The question is: what pressure brings the lattice parameter a of GaIn4Sb5 (R3m) to 4.46 Å, to within 0.01 Å? The calculations use PBE in VASP. For this question, the set of allowed settings is fixed: 0, 1.5, 3 and 6 GPa.

The first run, at 0 GPa, gives 4.64 Å.

At this point the result is too high. It is known that pressure usually shortens the lattice parameters. Applying this, the next setting is 1.5 GPa, and the run gives 4.58 Å.

The last step went the right way but not far enough. The next run is further on, at 3 GPa. It gives 4.53 Å.

A linear estimate from the last two runs puts the target near 5.1 GPa. We use the closest available setting, 6 GPa. It gives 4.45 Å.

This result is within the tolerance, and the search ends after four runs.